The question is which of 12 antimony-doped crystals that contain silicon reaches a substitution energy of 3.1 eV, give or take 0.2 eV. Each candidate gets its own PBEsol calculation in Quantum ESPRESSO. Let's start from what we have: the change in volume per atom of every candidate, known from earlier calculations.

```
candidate	crystal structure	defect	change in volume (%)
MoSiC2	P3m1	Sb-doped, cell of 32 atoms	2.68
FeCo2Si	Heusler	Sb-doped, cell of 32 atoms	2.51
SiGeSn2O8	Cmmm	Sb-doped, cell of 48 atoms	2.55
SrSi2	P4_332	Sb-doped, cell of 24 atoms	3.20
Si3N4	P31c	Sb-doped, cell of 28 atoms	4.78
MoSi2	P6_222	Sb-doped, cell of 27 atoms	2.94
SnGeSiC	P3m1	Sb-doped, cell of 36 atoms	0.61
SiSn7	P-43m	Sb-doped, cell of 32 atoms	2.31
NiPt5SiGe3	Amm2	Sb-doped, cell of 30 atoms	1.65
Si3Ge7	Imm2	Sb-doped, cell of 30 atoms	2.68
Si2SnN4	P2_1/m	Sb-doped, cell of 28 atoms	4.44
SiGe5N8	Pm	Sb-doped, cell of 28 atoms	2.44
```

Earlier results for antimony-doped crystals that contain silicon show that those with a larger change in volume per atom mostly have a higher substitution energy. We can use that to guide the choice.

Our first calculation is for Sb-doped SnGeSiC, and it gives 1.3 eV. Since the result is below the target, we pick Sb-doped NiPt5SiGe3 with its larger change in volume per atom of 1.65 %. That gives 0.7 eV. So Sb-doped NiPt5SiGe3 took us further from the target, even though change in volume per atom said otherwise. Change in volume per atom is only a rough guide, and the search continues. Since the result is below the target, we pick Sb-doped MoSi2 with its larger change in volume per atom of 2.94 %. That gives 3.0 eV. That matches the target of 3.1 eV within the tolerance, so this crystal is the one we wanted.